# Lattice parameter b of HfSnSe4 (single layer) as a function of share of Hf replaced by Zr

The target is a lattice parameter b of 6.7691 Å for HfSnSe4 (single layer), within 0.0010 Å. The setting to vary is the share of Hf replaced by Zr. Each run uses PBE in SIESTA. The choice of setting is limited to 0, 33.3, 66.7 and 100 %.

First run: 0 %. Result: 6.7522 Å. The first run sat at an end of the range. Its value was too low. So only the settings on one side are left. We try 66.7 % next and get 6.7646 Å. A straight line through the last two runs reaches the target at about 91 %. The nearest available setting is 100 %. It gives 6.7717 Å. No available setting hits 6.7691 Å. It lies between the results for 66.7 % and 100 %, and both are outside the tolerance. The best is 100 %, with 6.7717 Å. A straight line between the two results gives about 88 %.